Calculations with LDA in the unnamed plane-wave code are used to find at which share of Sc replaced by Al the lattice parameter a of Sc3InN4 (Pmmm) comes to 3.1740 Å, within 0.0100 Å. Runs could be performed at 0, 33.3, 66.7 and 100 % and at no other settings.

The first run, at 66.7 %, gives 3.0635 Å. Too low as it stands, the result leaves the direction open, so the next run is placed at 100 %. It gives 2.9411 Å. By a linear estimate from the last two runs, the target lies at about 37 %. At 33.3 %, the nearest setting available, the value is 3.0745 Å. Further along, at 0 %, the value becomes 3.1730 Å, the previous step having been too short. At 0 %, with 3.1730 Å, the target of 3.1740 Å is met.